Here the pressure is varied until the calculated Fermi velocity of Sn (I4_1/amd) lies within 0.030 ×10⁵ m/s of 13.507 ×10⁵ m/s. All runs use r2SCAN in VASP 6.6.1. Calculations are limited to a fixed set of settings, namely 0, 1.5, 3 and 4.5 GPa.

At 3 GPa, the starting point, the result is 13.698 ×10⁵ m/s. The value lies above the target. Since one run alone does not reveal the direction, a second run is made at 0 GPa, which gives 13.257 ×10⁵ m/s. The linear estimate from the last two runs is about 1.7 GPa. Taking the nearest available setting, 1.5 GPa, the calculation gives 13.496 ×10⁵ m/s. This meets the target within the allowed tolerance, and the search ends with three runs in total.

For reference, the runs described so far are listed below in the order in which they were performed.

| pressure (GPa) | mean Fermi velocity (×10⁵ m/s) |
|---|---|
| 3 | 13.698 |
| 0 | 13.257 |
| 1.5 | 13.496 |